At which pressure does CoSO4 (Cmcm) have a maximum zone-centre phonon frequency without LO shift of 1159.1 cm⁻¹, within 1.0 cm⁻¹? To be answered by PBE calculations in the unnamed code. Runs are available only at 0, 1.5, 3 and 4.5 GPa.

First run at 0 GPa gives 1135.0 cm⁻¹.

Result of the first run is below the target. That run already sat at the limit of the range, so the search can only move one way. 1.5 GPa gives 1144.8 cm⁻¹.

A line through the last two results gives about 3.7 GPa. Nearest setting is 3 GPa, result 1152.7 cm⁻¹.

Estimate by straight line: 4.2 GPa. Next run at 4.5 GPa: 1159.3 cm⁻¹.

That meets the tolerance. No further runs needed.